Selection among crystals of three elements by effective hole mass

Problem: from 9 crystals of three elements, find a crystal with an effective hole mass of 0.74 mₑ (tolerance 0.09 mₑ). The effective hole mass is computed with PBEsol in VASP 6.6.1 for one candidate at a time. Earlier calculations give the following values of band gap for the candidates.

| candidate | structure | band gap (eV) |
|---|---|---|
| Li9SbAs2 | Immm | 0.931 |
| HfHg2Se4 | I-4 | 0.970 |
| InAg7S4 | C2/m | 0.566 |
| LaLuSe3 | Pnma | 1.678 |
| Na3LiH4 | Pm-3m | 3.405 |
| Al5As4P | Cm | 1.316 |
| Zr4HfO10 | R-3m | 3.358 |
| YTaO4 | P2_1/c | 2.729 |
| CaGe2O5 | C2/c | 2.686 |

Earlier results for crystals of three elements show that those with a larger band gap mostly have a larger effective hole mass. This guides the choice of candidates.

1. First, Al5As4P is calculated, with an effective hole mass of 0.26 mₑ.
2. The result is below the target. The next candidate should have a larger band gap, and LaLuSe3 (band gap 1.678 eV) gives 0.36 mₑ.
3. Linear estimate from the last two results: the target should lie at a band gap near 3.054 eV. The closest remaining candidate is Zr4HfO10, with 3.358 eV. Its result is 0.70 mₑ.

This crystal is the one sought, and the search ends.